Among 15 crystals of space group C2, we look for a band gap of 1.702 eV, within 0.300 eV. One candidate at a time, HSE06@PBE calculations in GPAW give the band gap. We relax the crystal structures with PBEsol before these calculations.

We start from the mean atomic mass, already known for all candidates:

```
candidate	mean atomic mass (u)
Si2Ge3SnN8	36.06
NaLiTaNbO6	39.98
SiO2	20.03
YHf2InO7	61.15
Si4Ge	36.99
BaSrGa4Te8	108.90
GeO2	34.88
ZrHf2Si2GeN8	49.22
Si2CO6	18.24
MgZn2Cd3O6	49.02
Li2Ta2SiGeO10	39.78
ZrSi3Ge2N8	30.91
SiC2O6	16.46
AlGaIn2As2P2	67.27
SnO2	50.24
```

Earlier results for crystals of space group C2 suggest a rule of thumb. If the mean atomic mass is higher, the band gap is mostly smaller, and this steers the search.

1. Our first calculation, for BaSrGa4Te8, yields 0.674 eV.
2. We need a higher result, so we take YHf2InO7, with a lower mean atomic mass of 61.15 u. The calculation gives 5.050 eV.
3. The result is too high. Next comes AlGaIn2As2P2, whose mean atomic mass is higher at 67.27 u, and it yields 1.604 eV.

This crystal meets the target of 1.702 eV, so the search ends after three runs.